Identifying a crystal with a specified band gap among crystals that contain zinc

Among 8 crystals that contain zinc, a crystal is sought whose band gap lies within 0.070 eV of 4.760 eV. The band gap is obtained candidate by candidate from r2SCAN+rVV10 calculations in the unnamed code. Earlier calculations provide the formation energy for every candidate, as set out in the following table.

| candidate | formation energy (eV/atom) |
|---|---|
| CaZnO2 (P-4m2) | -2.3183 |
| Zn2HgTe3 (P1) | -0.2885 |
| ZnPbSe2 (P3m1) | -0.5645 |
| ZnSiO3 (R-3) | -2.4400 |
| MgZn5Te3Se3 (P3m1) | -0.7059 |
| MgZnTe2 (I-42d) | -0.7637 |
| MgZn3Cd2Se3S3 (P31m) | -0.9251 |
| ZnSiPbSe4 (I-4) | -0.4953 |

For crystals that contain zinc, a higher formation energy has mostly been accompanied by a smaller band gap in earlier results. This relation is used to direct the search.

The first candidate is Zn2HgTe3, whose band gap comes out as 0.522 eV. As the value is too low, the search moved to a lower formation energy, taking ZnSiO3 (-2.4400 eV/atom). The outcome was 4.768 eV. This identifies the crystal sought, and no further candidates need to be examined.